**Selection of a crystal with a given elastic constant C33 from crystals that contain sodium**

Which of 13 crystals that contain sodium has an elastic constant C33 of 79.1 GPa, within 7.0 GPa? The elastic constant C33 is calculated with r2SCAN in the unnamed plane-wave code, one candidate at a time.

The formation energy of each candidate is known from earlier calculations and is listed in the following table.

| candidate | formation energy (eV/atom) |
|---|---|
| K3NaTe2O8 (P-3m1) | -1.5084 |
| Na2TaNbO6 (R3) | -2.8154 |
| Na4LiBr5 (I4/mmm) | -1.8714 |
| ThNa2F6 (P-62m) | -3.8355 |
| NaAgTe (P4/nmm) | -0.6576 |
| K3NaSe2O8 (P-3m1) | -1.5398 |
| KNa2CuO2 (I4mm) | -1.2326 |
| NaLiTe (P4/nmm) | -1.1746 |
| Na2TaNbO6 (P4/mmm) | -2.7907 |
| K3NaS2O8 (P-3m1) | -2.0367 |
| Na4MgTe2Cl2 (I4/mmm) | -1.3945 |
| KNaAl2Te4 (I422) | -0.8885 |
| NaIn2 (P6_3/mmc) | -0.2307 |

The choice is guided by earlier results for crystals that contain sodium, in which the elastic constant C33 is mostly lower where the formation energy is higher.

The first candidate is KNa2CuO2, and its elastic constant C33 comes out as 56.3 GPa. As the value lies below the target, Na4MgTe2Cl2 is selected, having a lower formation energy of -1.3945 eV/atom. It gives 37.4 GPa. With Na4MgTe2Cl2, the distance to the target increases, so the formation energy cannot be the only relevant quantity. The search is carried on. As the value lies below the target, K3NaSe2O8 is selected, having a lower formation energy of -1.5398 eV/atom. It gives 83.0 GPa. This is the crystal that was sought, and the search ends after three runs.